Calculations with PBEsol in VASP 6.6.1 are used to locate the strain along [010] under uniaxial stress at which Al2GaInSb3As (Pm) has a uniaxial stress of −0.7 GPa, within 0.1 GPa. Calculations are available only at -2, -1, +1 and +2 %.

The first run, at +2 %, gives 1.4 GPa.
It is known that more stretching needs more tensile stress. Given a result that is too high, the search continued with +1 %, which gave 0.7 GPa.
A straight line through the last two runs reaches the target at about −1.0 %. The nearest available setting is −1 %, which gives −0.8 GPa.
This lies within the tolerance, and the search ends after three runs.